### Finding the pressure that gives Ga2Cd3Pt3 (Pmm2) a wanted volume per atom

The question is which pressure gives Ga2Cd3Pt3 (Pmm2) a volume per atom of 16.1 Å³, allowing a deviation of 0.1 Å³. I answer it with UPET 0.3.1, at the PET-MAD-S 1.6 level. I can only run calculations at the following settings: 0, 4, 8 and 16 GPa.

I start at 0 GPa and obtain 17.6 Å³. Because pressure lowers the volume per atom, a value that is too high tells me which side to search. I choose 4 GPa and obtain 16.5 Å³. The direction was right but the step too short. At 16 GPa, further on, the result is 15.3 Å³. From the last two runs, a straight line points to about 8.0 GPa. At 8 GPa, the nearest available setting, the result is 16.0 Å³. This result lies close enough to 16.1 Å³, and the search ends after four runs.